The search concerns Cr3Si (Pm-3n): which share of Cr replaced by Mo gives a density of states near the Fermi level of 0.52 states/eV per atom, within 0.01 states/eV per atom? It is carried out with r2SCAN in VASP. Structures were relaxed beforehand with PBE, not with the method used here. Runs are restricted to the settings 0, 33.3, 50, 83.3 and 100 %.

A first run at 0 % gives 0.67 states/eV per atom. The result from the first run, made at one end of the settings, is too high. The search is thus confined to one side, and 50 % follows. The value obtained is 0.61 states/eV per atom. The step went the right way and fell short, so 100 % is tried next. It gives 0.47 states/eV per atom. A straight line through the last two runs reaches the target at about 82 %. The nearest available setting, 83.3 %, gives 0.52 states/eV per atom. This is close enough to the target. The search was completed in four runs.